The share of Cu replaced by Pt at which LaCu5 (P6/mmm) reaches a given density

We seek the share of Cu replaced by Pt at which LaCu5 (P6/mmm) has a density of 8.450 g/cm³, to within 0.400 g/cm³, and determine it with PBEsol calculations in VASP. We are restricted to the settings 0, 40, 60, 80 and 100 %, since these are the only ones for which calculations can be run.

At 60 %, the starting point, the result is 13.890 g/cm³. That lies above the target, but from one point we cannot yet tell the direction. A second run at 40 % gives 12.124 g/cm³.

The last step went the right way but not far enough, so the next run is made further on, at 0 %. It gives 8.315 g/cm³. With this result inside the tolerance, the search is complete. It took three runs. Between the runs, interpolation puts the point where the value is exactly 8.450 g/cm³ at about 1.4 %.